Bulk modulus across crystals that contain bismuth: locating a match

Here 10 crystals that contain bismuth are searched for a bulk modulus of 52.2 GPa, within 4.0 GPa. MACE-MPA-0 runs in MACE 0.3.16 take them one after another. Below, the mean nearest-neighbour distance of each candidate, taken from earlier calculations.

```json
[
  {"candidate": "LuV2BiO8 (I-4)", "mean nearest-neighbour distance (Å)": 1.862},
  {"candidate": "NbBiO4 (Cmmm)", "mean nearest-neighbour distance (Å)": 2.070},
  {"candidate": "AgBi2 (Cmcm)", "mean nearest-neighbour distance (Å)": 3.086},
  {"candidate": "CsNb2BiO7 (P4/mmm)", "mean nearest-neighbour distance (Å)": 2.140},
  {"candidate": "Li6BiSbO8 (P2)", "mean nearest-neighbour distance (Å)": 2.058},
  {"candidate": "LaBi2 (Cmmm)", "mean nearest-neighbour distance (Å)": 3.372},
  {"candidate": "RbBiSe2 (R-3m)", "mean nearest-neighbour distance (Å)": 3.115},
  {"candidate": "Y4Bi3Sb (Pm-3m)", "mean nearest-neighbour distance (Å)": 3.158},
  {"candidate": "AgAu3Bi4O8 (Imm2)", "mean nearest-neighbour distance (Å)": 2.108},
  {"candidate": "InNi3Bi (P-6m2)", "mean nearest-neighbour distance (Å)": 2.542}
]
```

Among crystals that contain bismuth, those with a larger mean nearest-neighbour distance mostly have a lower bulk modulus, according to earlier results. The choice follows that. To begin, LaBi2 was calculated. It gives 47.7 GPa. To bring the value up, the next candidate has a smaller mean nearest-neighbour distance: Y4Bi3Sb (3.158 Å). It returns 53.4 GPa. Y4Bi3Sb meets the target with 53.4 GPa, after two runs.